For Al2In2SbP3 (Amm2), a formation energy of -0.2249 eV/atom is wanted, within 0.0004 eV/atom. The share of P replaced by As that gives it is found from PBEsol calculations in VASP. No settings other than 0, 33.3, 66.7 and 100 % can be used for the runs.

At 100 %, a first value of -0.2239 eV/atom is obtained. Too high a value was returned by the first run. That run had been made at an extreme setting. For this reason the remaining candidates all lie on one side, and 33.3 % is taken next. The result is -0.2350 eV/atom. Between 33.3 % and 100 %, the target is crossed. Next, 66.7 % is chosen. The result is -0.2257 eV/atom. Between 66.7 % and 100 %, no further settings are available. The target of -0.2249 eV/atom falls between their results, but neither is within the tolerance. The closer value, -0.2257 eV/atom, is given by 66.7 %. By a straight line between the two results, the target would be reached at about 82 %.

A summary of every run is given in the following table, in the order of calculation.

```
share replaced (%)  formation energy (eV/atom)
100                                    -0.2239
33.3                                   -0.2350
66.7                                   -0.2257
```